# Selection of a candidate from crystals that contain gallium on the basis of formation energy

This section describes a search among 12 crystals that contain gallium for a formation energy of -0.30 eV/atom (tolerance 0.05 eV/atom). Candidates were calculated sequentially with PET-OMAD-S in UPET 0.3.1.

The following table gives the known mean atomic mass for every candidate.

| candidate | structure | mean atomic mass (u) |
|---|---|---|
| ScAl3Ga2N6 | P3m1 | 29 |
| Y2Ga3InN6 | P31m | 49 |
| Ga2In2Sb3As | R3m | 101 |
| MgGa2P2 | P6_3/mmc | 45 |
| Al5GaN6 | Pm | 24 |
| Al3Ga4P7 | R3m | 41 |
| AlGaIn2As4 | Pmm2 | 78 |
| Al3GaAs2P2 | R3m | 45 |
| Li3GaIn | R3m | 41 |
| GaIn4BAs6 | Cm | 82 |
| Ga9Pb | C2 | 83 |
| AlGaAsN | P222_1 | 46 |

For crystals that contain gallium, earlier calculations indicate that the formation energy is mostly higher where the mean atomic mass is higher. This relation informed the order in which candidates were examined.

We began with GaIn4BAs6, obtaining a formation energy of -0.05 eV/atom.

The value lies above the target. The next candidate, Y2Ga3InN6, has a lower mean atomic mass of 49 u and yields -0.71 eV/atom.

Joining the last two points by a straight line suggests a mean atomic mass of roughly 70 u. We therefore calculated AlGaIn2As4 (78 u), the closest of those left, obtaining -0.27 eV/atom.

The search thus ends with this crystal, whose value agrees with the target of -0.30 eV/atom within the tolerance.